Setting the lattice parameter a of Mn2CoNi (Pmmm) by share of Mn replaced by W

This search determines the share of Mn replaced by W that brings the lattice parameter a of Mn2CoNi (Pmmm) to 2.6313 Å (tolerance 0.0100 Å). Each run is an LDA calculation in VASP 6.6.1. Runs are available only at 0, 50, 75 and 100 %.

Run 1 at 50 %: 2.4739 Å. The result is below the target. To learn the direction, a run at 0 % follows, which gives 2.3695 Å. Since the value moved away from the target, 100 % on the other side comes next and yields 2.6285 Å. This meets the target of 2.6313 Å within the allowed deviation. No further runs are needed.